Task: among 13 crystals that contain aluminium, find one with an estimated Vickers hardness of 7.8 GPa to within 0.3 GPa. Candidates are calculated one after another with PET-OMAD-S in UPET 0.3.1.

The table below gives the bulk modulus of each candidate, taken from earlier calculations.

```
candidate           bulk modulus (GPa)
AlIn6N7 (I-4m2)                 138.91
AlIn6Sb7 (R3m)                   43.64
Al2In2Sb3As (Fmm2)               49.91
Al6As5P (P3m1)                   69.81
Al3GaIn4N8 (P3m1)               157.22
Al3In2P5 (R3m)                   74.80
Al3In3PN5 (P3m1)                133.29
Al2In6AsP7 (P3m1)                65.94
AlBSbP (R3m)                     86.90
Al2GaInSb4 (Pm)                  49.12
Al2GaInN4 (P-42m)               173.52
Al7InAs3P5 (Cm)                  74.40
Al3Ga2BAs6 (P3m1)                73.58
```

Among crystals that contain aluminium, a higher bulk modulus mostly goes with a higher estimated Vickers hardness in earlier results. We use that to guide the choice.

Starting with Al2GaInSb4: 4.0 GPa. Below target. Next is AlBSbP, with a higher bulk modulus (86.90 GPa). Result: 7.9 GPa. So this crystal is the one the search was after. Done after two runs.